### Finding the share of In replaced by Al that gives Ga3InN4 (Cm) a target mean nearest-neighbour distance

Which share of In replaced by Al brings the mean nearest-neighbour distance of Ga3InN4 (Cm) to 1.97 Å, within 0.01 Å? The answer is sought with PBEsol in VASP. Calculations are available only at the following settings: 0, 33.3, 66.7 and 100 %.

We start at 100 % and obtain 1.92 Å. Starting at an extreme setting gave a value below the target. The remaining candidates therefore all lie on one side, and 66.7 % is tried next. The result is 1.93 Å. Moving further in the same direction, to 33.3 %, gives 1.95 Å. The last step went the right way but not far enough, so 0 % comes next. It gives 1.97 Å. Here the result meets the tolerance, and the search ends.